The aim is to identify which of 13 crystals of space group R3m has an effective electron mass of 0.905 mₑ within 0.030 mₑ. Candidates are calculated one after another with r2SCAN in VASP. The following table lists the band gap of every candidate, as known from earlier calculations.

```
candidate    band gap (eV)
Zn4CdSe3S2           1.788
MgCdO2               1.184
Zn3Cd2Se4S           1.319
Al7Sb3P4             0.473
Mg3PbS4              1.754
ZnIn4P4S             0.989
Al2Ga2InAs5          0.718
Zn2HgS3              1.114
Cd7Te5Se2            0.717
K2BrClO6             4.781
ZnInAsTe             0.614
Zn3BeTe4             2.141
SrPH                 1.126
```

The choice of candidates is guided by earlier results for crystals of space group R3m, in which a larger band gap mostly goes with a larger effective electron mass.

1. The calculation of Zn2HgS3 is carried out first and gives 0.144 mₑ.
2. This result is below the target, so a crystal with a larger band gap is taken next: K2BrClO6, whose band gap is 4.781 eV. It gives 0.920 mₑ.

This crystal is therefore accepted as the one looked for, and the search is concluded.